For HfTiNi2Sn2 (Pmn2_1), the aim is to find the biaxial strain in the (100) plane at which the band gap becomes 0.51 eV, within 0.02 eV. This was done with r2SCAN, using the unnamed plane-wave code. I should mention that the geometries were relaxed with PBE before these calculations were done. I should say that runs are possible at 0, +1.5, +3 and +4.5 % and at nothing in between.

Starting at +4.5 %, the result was 0.16 eV. Next comes +1.5 %, with a result of 0.39 eV. The reason for this choice is that the first run, at an end of the available settings, gave a value that was too low, which leaves only one side open. The linear estimate from the two latest runs is about -0.1 %. At 0 %, the nearest setting available, the result was 0.50 eV. This result is close enough to 0.51 eV, so no further runs are needed. The search took three runs in total.